The task was to find, among 16 crystals that contain magnesium, one whose minimum direct gap was 4.652 eV within 0.100 eV. Candidates were calculated one at a time with LAK in VASP. Before these calculations, the crystal structures were relaxed with PBEsol. The known mean atomic mass of all candidates is given below.

```
candidate	mean atomic mass (u)
MgSc2O4 (I4/mmm)	25.46
CaMg2Sb2 (P-3m1)	66.44
MgSiAs2 (I-42d)	50.56
Mg4ZrGeO8 (C2/m)	27.79
MgHfO3 (Cmce)	50.16
MgZnSe2 (P3m1)	61.91
Mg3ZnO4 (Pmmm)	25.29
MgZn4Se5 (R3m)	68.07
Mg2SiO4 (spinel)	20.10
MgZn2Te3 (Imm2)	89.64
MgGaInO4 (R3m)	38.98
MgCdSeS (Pmm2)	61.94
Mg2ZrHfO6 (Fm-3m)	41.43
Mg3HgF8 (C2/m)	35.46
MgTe (wurtzite)	75.95
MgSiO3 (Cm)	20.08
```

Among crystals that contain magnesium, earlier results had shown that the minimum direct gap was mostly smaller where the mean atomic mass was higher. We used this to pick candidates.

First, MgZn4Se5 was calculated and gave 2.508 eV. To bring the value up, we picked Mg4ZrGeO8, with a lower mean atomic mass of 27.79 u, and obtained 3.636 eV. Too low: the next choice was Mg2SiO4, whose mean atomic mass was lower at 20.10 u. The result was 6.174 eV. Following a straight line through the last two points to a mean atomic mass of about 24.71 u, we chose Mg3ZnO4 (Pmmm) (25.29 u). The result was 4.526 eV. The results from four runs and the search rule narrowed the mean atomic mass of the wanted crystal to between 20.10 u and 25.29 u. No untried candidate fell inside those bounds, so the search ended without a find. The closest value obtained was 4.526 eV, for Mg3ZnO4 (Pmmm).